## Finding the biaxial strain in the (0001) plane that gives Mg4SiGeO8 (P3m1) a chosen minimum direct gap

For Mg4SiGeO8 (P3m1), which biaxial strain in the (0001) plane gives a minimum direct gap of 3.75 eV, within 0.01 eV? We answer this with calculations in SIESTA 5.4.2, using LDA. Runs are possible at -1.5, 0, +1.5 and +3 % and at no other settings.

At 0 %, the starting point, the result is 3.92 eV. Too high, then. Since one run alone does not indicate the direction, we make a second at −1.5 % and obtain 3.98 eV. A linear estimate from the last two runs puts the target at roughly +4.2 %. We therefore run at +3 %, the closest available setting, and obtain 3.75 eV. That is close enough to the target to count, and the search ends here.

Below, the runs just described are listed in the order in which they took place.

| strain (%) | minimum direct gap (eV) |
|---|---|
| 0 | 3.92 |
| −1.5 | 3.98 |
| 3 | 3.75 |